The aim is to find the biaxial strain in the (001) plane at which the mean nearest-neighbour distance of Pt3IrSi2Ge2 (Pm) reaches 2.449 Å, within 0.001 Å. Calculations with PET-MAD-S 1.6 in UPET are used to answer this. At settings other than 0, +1, +2 and +3 %, no runs could be done.

Starting at 0 % gives a value of 2.443 Å.
Up to this point the value was too low. It is known that stretching a crystal usually moves its atoms apart, so the search moved to +2 % and obtained 2.449 Å.
The result lies close enough to 2.449 Å to count as a match, and the search stopped here.